The aim was to find the strain along [001] under uniaxial stress at which the density of Ta (P4_2/mnm) reached 16.79 g/cm³, within 0.01 g/cm³. Each run was a PBEsol calculation in Quantum ESPRESSO. The settings open to the runs were limited to -3, -2, -1 and 0 %.

At 0 %, the first result was 16.67 g/cm³. The last value was too low. The next setting, -1 %, was taken from the side indicated by the fact that stretching a crystal usually lowers its density, and the run gave 16.72 g/cm³. The straight line through the two latest points met the target at about -2.4 %. At -2 %, the nearest available setting, the result was 16.77 g/cm³. The last step went the right way but not far enough, so the next run was at -3 %, further on. It gave 16.83 g/cm³. Since -3 % and -2 % are neighbouring settings and their results enclosed 16.79 g/cm³, no further runs were possible. Neither was within the tolerance. The closest value, 16.77 g/cm³, came from -2 %, and a straight line between the two results reached the target at about -2.3 %.